We have 8 films with (101) faces. We want one with a minimum direct gap of 1.34 eV, give or take 0.20 eV. Each candidate is calculated in turn, using r2SCAN in the unnamed plane-wave code. We already know the mean nearest-neighbour distance of every candidate from earlier calculations. Here they are.

| candidate | crystal structure | film | mean nearest-neighbour distance (Å) |
|---|---|---|---|
| BeO(101) | P4_2/mnm | 4.6 Å | 1.52 |
| ZrSO(101) | P4/nmm | 9.3 Å | 2.27 |
| CaMoO4(101) | I4_1/a | 9.5 Å | 1.86 |
| HfO2(101) | P4_2/nmc | 8.8 Å | 2.06 |
| YVO4(101) | I4_1/a | 4.6 Å | 1.79 |
| CaWO4(101) | I4_1/a | 4.7 Å | 1.85 |
| LaNbO4(101) | I4_1/a | 9.7 Å | 1.95 |
| Bi2TeO2(101) | I4/mmm | 11.4 Å | 2.39 |

Among films with (101) faces, a larger mean nearest-neighbour distance mostly goes with a smaller minimum direct gap. This guides our choice.

Our first calculation is for CaWO4(101). It gives 5.60 eV. Above the target, so the next candidate should have a larger mean nearest-neighbour distance. Bi2TeO2(101), at 2.39 Å, gives 1.10 eV. A linear estimate from the last two results points to a mean nearest-neighbour distance near 2.36 Å. The closest remaining candidate is ZrSO(101), with 2.27 Å. Its result is 1.66 eV. The search is over, and it found no match. Keep in mind what the rule told us. The wanted mean nearest-neighbour distance lies between 2.27 Å and 2.39 Å. Every untried candidate falls outside this range. For reference, Bi2TeO2(101) gave the closest result, 1.10 eV.